## Screening crystals with the fcc structure for a target elastic constant C11

We want to find, among 9 crystals with the fcc structure, one whose elastic constant C11 is 319 GPa to within 7 GPa. Each candidate is calculated in turn with AM05 in SIESTA.

Below is the volume per atom of every candidate as obtained in earlier calculations.

\begin{tabular}{lr}
\hline
candidate & volume per atom (Å³) \\
\hline
Sc & 23.8 \\
Ag & 16.8 \\
Pd & 14.4 \\
Cu & 11.2 \\
Hf & 21.5 \\
Al & 15.8 \\
Ti & 16.8 \\
Co & 10.4 \\
Mg & 22.6 \\
\hline
\end{tabular}

Among crystals with the fcc structure, a larger volume per atom has mostly gone together with a lower elastic constant C11 in earlier results. We use this to choose the next candidate.

1. The search begins with Mg, at 49 GPa.
2. Because the result is too low, we choose Cu next, whose volume per atom of 11.2 Å³ is smaller. Its value is 215 GPa.
3. Below target. The next choice is Co, with a smaller volume per atom of 10.4 Å³. Its result is 320 GPa.

With this result the search is complete, as this crystal is the one we set out to find.